**Selecting from crystals that contain indium by band gap**

Among 10 crystals that contain indium, one with a band gap of 2.0 eV (tolerance 0.1 eV) is sought. Each candidate is calculated separately, HSE06 in VASP. All geometries come from a prior relaxation with PBEsol. Known mean atomic mass of each candidate:

```
candidate,structure,mean atomic mass (u)
AlGaIn2Sb3As,Amm2,95.82
Al3InAs4,Cm,61.93
InAuO,P-42m,109.26
GaInCu2O4,P2/m,46.95
Y6GaInC2,Fm-3m,74.20
InB3As4,P-43m,55.87
InCuO2,R-3m,52.59
AlGa4InAs6,P3m1,72.52
ScAl2InSb4,Pmm2,87.60
In3AsP2,Imm2,80.22
```

The choice of candidates follows a trend seen earlier for crystals that contain indium. Those with a higher mean atomic mass mostly have a smaller band gap.

InCuO2 is calculated first and gives 1.7 eV. Too low, so a crystal with a lower mean atomic mass is next: GaInCu2O4 (mean atomic mass 46.95 u). It gives 2.0 eV. This crystal matches the target within the tolerance, which ends the search after two runs.